## Finding the biaxial strain in the (0001) plane that gives Ti4WC5 (R-3m) a desired density

At which biaxial strain in the (0001) plane does the density of Ti4WC5 (R-3m) come to 7.171 g/cm³, within 0.010 g/cm³? We settle this by calculations with MACE-MPA-0 in MACE. Calculations are available only at the following settings: -0.8, 0, +0.8 and +1.6 %.

The first run, at 0 %, gives 7.093 g/cm³. The value so far is too low. Since stretching a crystal usually lowers its density, the next setting to try is -0.8 %, which gives 7.166 g/cm³. This is within the tolerance, so the search ends here after two runs.